# Searching crystals that contain hafnium for a given band gap

Target: a band gap of 1.55 eV, within 0.20 eV. Candidates: 16 crystals that contain hafnium. Method: SCAN in GPAW, one calculation at a time. Before these calculations, the structures were relaxed with r2SCAN. For each candidate the mean atomic mass is available in advance:

```
candidate           mean atomic mass (u)
Hf2TiTaNbC5 (Imm2)                  73.9
Hf2Si2SO7 (Cm)                      46.4
HfTi5Ge4 (P4/m)                     70.8
LiLaZrHfO6 (I-4)                    51.2
Hf3SiO8 (Immm)                      57.6
HfSiGeSnO8 (Cmm2)                   43.8
ZrHfTi2Si2Ge2 (Pm)                  70.9
ZrHf2O6 (P-3m1)                     60.5
HfWO5 (Pmc2_1)                      63.2
HfTi5Sn4 (P4/m)                     89.3
Hf2TiO6 (P-3m1)                     55.6
Mg2HfTiO6 (Fm-3m)                   37.1
HfNbRe2 (C2/m)                     161.0
HfS2 (Pca2_1)                       80.9
HfTiSe4 (P2_1/m)                    90.4
HfSi2 (Cmcm)                        78.2
```

For crystals that contain hafnium, a higher mean atomic mass mostly goes with a smaller band gap. We use this to pick the next candidate.

The search begins with ZrHf2O6, whose band gap is 4.06 eV. Since the result is too high, the next candidate has a higher mean atomic mass. This is HfTiSe4, with 90.4 u. Its result: 0.61 eV. Draw a straight line through the last two results. The target falls at a mean atomic mass of roughly 82.3 u. Next: HfS2, with 80.9 u. It gives 1.46 eV. The tolerance is met, so this is the crystal we wanted.